We look for a crystal among 10 crystals of space group P3m1 that contain tin whose Fermi velocity is 10.2 ×10⁵ m/s, within 0.2 ×10⁵ m/s. The Fermi velocity is calculated with PBE, using CP2K, for one candidate after the other.

We already have the mean atomic mass for all candidates, as listed below.

```
candidate  mean atomic mass (u)
CoSnN2                    51.41
GeSnPbC                  102.64
SiSnPbC                   91.50
CuAuSnBi                 147.05
MoSnPbC                  108.47
MoGeSnC                   74.83
InAuSn                   143.50
InCuSnBi                 126.51
TaGeSnC                   96.08
In2NiSn                  101.76
```

Among crystals of space group P3m1 that contain tin, earlier results suggest that the Fermi velocity is mostly higher when the mean atomic mass is higher. The search makes use of this trend.

1. For In2NiSn, the first candidate, the calculated Fermi velocity is 6.9 ×10⁵ m/s.
2. Too low. The next choice is InAuSn, with a higher mean atomic mass of 143.50 u, and it yields 10.3 ×10⁵ m/s.

This crystal is the one we were looking for, so the search ends after two runs.